Looking for a minimum direct gap of 1.2 eV within 0.1 eV among 9 crystals of two elements, calculating one candidate at a time with OFR2 in VASP 6.6.1.

Earlier calculations give the mean nearest-neighbour distance for all candidates, collected in this table.

<table>
<tr><th>candidate</th><th>structure</th><th>mean nearest-neighbour distance (Å)</th></tr>
<tr><td>CdSe</td><td>wurtzite</td><td>2.64</td></tr>
<tr><td>Li2O</td><td>rutile</td><td>1.88</td></tr>
<tr><td>CdSe</td><td>P4_2/mnm</td><td>2.61</td></tr>
<tr><td>CdS</td><td>P6_3mc</td><td>2.53</td></tr>
<tr><td>InP</td><td>wurtzite</td><td>2.54</td></tr>
<tr><td>Rb2O</td><td>rutile</td><td>2.77</td></tr>
<tr><td>Al2O3</td><td>R-3c</td><td>1.86</td></tr>
<tr><td>CdS</td><td>wurtzite</td><td>2.53</td></tr>
<tr><td>GaN</td><td>rock salt</td><td>2.11</td></tr>
</table>

The choice is guided by earlier results for crystals of two elements, where a larger mean nearest-neighbour distance mostly came with a smaller minimum direct gap.

First candidate: InP, with a minimum direct gap of 0.8 eV. Below target. Next is CdS (P6_3mc), with a smaller mean nearest-neighbour distance (2.53 Å). Result: 1.2 eV. Good enough. CdS (P6_3mc) comes out at 1.2 eV, so we stop here after two runs.